Among 17 crystals of space group Cm, which one has a density of 4.275 g/cm³, within 0.300 g/cm³? We calculate the density one candidate at a time with r2SCAN in VASP. Each candidate's mean atomic mass is already available, as listed here:

| candidate | mean atomic mass (u) |
|---|---|
| GaIn4As5 | 90.36 |
| Zn3HgTeSe3 | 95.16 |
| GaB3P4 | 28.26 |
| Ge2Sb2Se5 | 87.07 |
| Ta3NbC5 | 77.31 |
| Ge4Sn3Te6Se | 106.52 |
| Ti3N2O3 | 27.45 |
| TiCu4GeSe3S3 | 58.98 |
| NbW2Si5Ge | 74.85 |
| AlGa2As2P | 57.87 |
| Ga3AlAs4 | 66.98 |
| NbW2Si5Sn | 79.97 |
| TaVN | 81.97 |
| Al3InAsP3 | 45.45 |
| Ga6Sb5N | 86.76 |
| Ge6Te5Se | 96.06 |
| Ta2CrW3C6 | 86.46 |

Among earlier results for crystals of space group Cm, those with a higher mean atomic mass mostly have a higher density, so that is what guides the choice here.

The first candidate is Ga3AlAs4, with a density of 4.875 g/cm³. We're above the target, so we pick TiCu4GeSe3S3, whose mean atomic mass of 58.98 u is lower. That gives 4.926 g/cm³. For TiCu4GeSe3S3 the rule of thumb fails, and the result drifts away from the target. So the mean atomic mass isn't everything, and we carry on. We're above the target, so we pick Al3InAsP3, whose mean atomic mass of 45.45 u is lower. That gives 3.390 g/cm³. Following a straight line through the last two results lands at a mean atomic mass near 53.25 u. AlGa2As2P, at 57.87 u, is the nearest remaining match, and it gives 4.383 g/cm³. With that result, close to 4.275 g/cm³, this crystal is the one the search was looking for.